At what uniaxial strain along z does the shortest interatomic distance of ZnO (wurtzite) reach 1.957 Å, to within 0.001 Å? Calculations with PBEsol in the unnamed plane-wave code answer the question. Only certain settings are open to the calculations here, namely -3, -2.4, -1.8, -1.2, -0.6 and 0 %.

We begin at 0 %, which yields 1.969 Å. Because stretching a crystal usually moves its atoms apart, a value that is too high points towards -0.6 %. Running that setting yields 1.965 Å. On a straight line through the last two points, the target falls at about -1.80 %. The closest setting we can use is -1.8 %, and it yields 1.957 Å. The run at -1.8 %, with 1.957 Å, meets the target, so we can stop after three runs.